# Finding the strain along [0001] under uniaxial stress for a target minimum direct gap in GeC (P6_3/mmc)

This search concerns GeC (P6_3/mmc) and its minimum direct gap. The target is 0.573 eV, with a tolerance of 0.020 eV. The setting to vary is the strain along [0001] under uniaxial stress, and the runs use r2SCAN+rVV10 in VASP. Calculations are available only at -3.6, -2.4, -1.2 and 0 %.

At 0 %, the first run gives 0.755 eV. With the starting setting at the edge of what is available and its result above the target, the search can only proceed in one direction. It moves to -2.4 %, where the calculation returns 0.608 eV. The value moved toward the target without reaching it. The search continues in the same direction at -3.6 %. It yields 0.531 eV. Between -3.6 % and -2.4 % the result passes the target of 0.573 eV. Neither of these neighbouring settings lands within the tolerance. There is no further setting between them. The closest is -2.4 %, giving 0.608 eV. Linear interpolation places the target at about -2.9 %.